Among 13 crystals of space group P3m1 that contain nitrogen, we look for a minimum direct gap of 0.744 eV, with a tolerance of 0.100 eV. The minimum direct gap is calculated with LDA in CP2K 2026.2, one crystal after another. Here are the volumes per atom of the candidates, from calculations done before.

```
candidate  volume per atom (Å³)
AlGa5N6                    11.1
GaInN2                     13.2
ScGaIn2N4                  13.9
Ga5InN6                    11.9
YAl3N4                     11.8
Al3Ga2BN6                   9.8
ZnSiN2                     10.2
Al2GaB3N6                   8.1
YAl2GaN4                   12.1
YGa5N6                     12.1
AlInBN3                    10.3
YScIn2N4                   15.2
Al2InN3                    11.8
```

Earlier work on crystals of space group P3m1 that contain nitrogen shows that their minimum direct gaps mostly fall as their volumes per atom grow, so the volume per atom of a candidate is a fair guide to its minimum direct gap.

First we calculate YGa5N6 and obtain 1.723 eV. We need a lower value, so we choose ScGaIn2N4 with its larger volume per atom of 13.9 Å³. It gives 0.714 eV. The search ends here, since this crystal is the one sought.